The aim is to find the biaxial strain in the (001) plane at which InP (zinc blende) has a band gap of 0.309 eV (within 0.030 eV), using PBEsol calculations carried out with VASP 6.6.1. Only the settings -3, -1.5, 0, +1.5 and +3 % were accessible in the calculations.

The first run, at 0 %, gives 0.566 eV. A second run at +3 % is needed, since the first value lies above the target and says nothing about the direction. It returns 0.241 eV. A run at +1.5 %, between 0 % and +3 %, whose results enclose the target, gives 0.399 eV. Although 0.309 eV falls between the results for the neighbouring settings +1.5 % and +3 %, neither comes within the tolerance. Of the two, +3 % is closer, giving 0.241 eV. Interpolating linearly between them places the target at about +2.4 %.